This section describes a search: at which strain along [0001] under uniaxial stress does the uniaxial stress of Cs2Ba3Sr3 (R3m) come to 0.17 GPa, within 0.03 GPa? The calculations were done with PBE, using VASP. We can run the calculation at -2, -1, +1 and +2 %, and at no other setting.

The search begins at -1 %, with a result of -0.17 GPa. The result so far is too low, and more stretching needs more tensile stress. On that basis the search continues with +1 %, which returns 0.16 GPa. Since this is within the tolerance, we stop here.